Searching crystals that contain europium for a target Fermi velocity

We search 11 crystals that contain europium for a Fermi velocity of 1.360 ×10⁵ m/s, within 0.030 ×10⁵ m/s, calculating one candidate at a time with PBE in VASP 6.6.1. For each candidate, the volume per atom is already known from previous calculations:

| candidate | volume per atom (Å³) |
|---|---|
| EuGe2 (P6/mmm) | 23.620 |
| Eu2AlHg (Heusler) | 28.385 |
| EuSiN2 (P3m1) | 14.047 |
| EuO (rock salt) | 16.163 |
| Eu2SeS (R-3m) | 26.548 |
| EuSnN2 (P3m1) | 18.372 |
| EuTlSeS (R3m) | 29.042 |
| EuSe (rock salt) | 28.323 |
| EuTe (rock salt) | 34.658 |
| EuS (rock salt) | 24.887 |
| EuZnS2 (R-3m) | 20.928 |

Earlier results for crystals that contain europium show that those with a larger volume per atom mostly have a higher Fermi velocity. This guides the choice among the candidates. First comes EuTe, whose Fermi velocity is 1.435 ×10⁵ m/s. To lower the result, we choose EuTlSeS, whose volume per atom of 29.042 Å³ is smaller. The calculation gives 1.702 ×10⁵ m/s. The calculation for EuTlSeS moved away from the target. The volume per atom is therefore not the only guide, but the search goes on. To lower the result, we choose EuS, whose volume per atom of 24.887 Å³ is smaller. The calculation gives 1.430 ×10⁵ m/s. A straight line through the last two results puts the target at a volume per atom of about 23.818 Å³. Of the remaining candidates, EuGe2 comes nearest, with 23.620 Å³, and it gives 3.152 ×10⁵ m/s. The result for EuGe2 moved away from the target, against the rule of thumb. So the volume per atom is not all that counts, and the search continues. To lower the result, we choose EuO, whose volume per atom of 16.163 Å³ is smaller. The calculation gives 1.364 ×10⁵ m/s. That settles the search: this crystal is the one wanted.